At which biaxial strain in the (001) plane does the density of Cu3SbTe4 (I-42m) reach 6.030 g/cm³, within 0.006 g/cm³? Calculations with r2SCAN in VASP are used to answer this question. Within this study, a crystal can be computed at 0, +1, +2 and +3 % only.

The search begins at 0 %, where the result is 6.121 g/cm³. It is well established that stretching a crystal usually lowers its density. As the current result was too high, the setting +1 % was the sensible next choice, and it returned 6.077 g/cm³.

A straight line through the last two runs reaches the target at about +2.1 %. The nearest available setting is +2 %, which gives 6.033 g/cm³. This meets the target within the tolerance, and three runs were needed in all.

For reference, all of the runs discussed so far are collected in the following table, in the sequence in which they were made.

| strain (%) | density (g/cm³) |
|---|---|
| 0 | 6.121 |
| 1 | 6.077 |
| 2 | 6.033 |